The aim is to find the biaxial strain in its plane at which HfPtSe3S (single layer) has a mean nearest-neighbour distance of 2.540 Å, within 0.001 Å. The mean nearest-neighbour distance is calculated with PBE in CP2K. Only the settings 0, +1, +2 and +3 % are accessible to the calculations.

Run 1 is made at 0 %. Result: 2.530 Å.

With the result too low, the search turns to the side indicated by physics: stretching a crystal usually moves its atoms apart. Accordingly, +1 % is run next and returns 2.535 Å.

A straight line through the two latest results gives about +2.0 %. The nearest setting that can be used is +2 %. It gives 2.541 Å.

The run at +2 % gives 2.541 Å, which meets the target of 2.540 Å. The search is complete after three runs.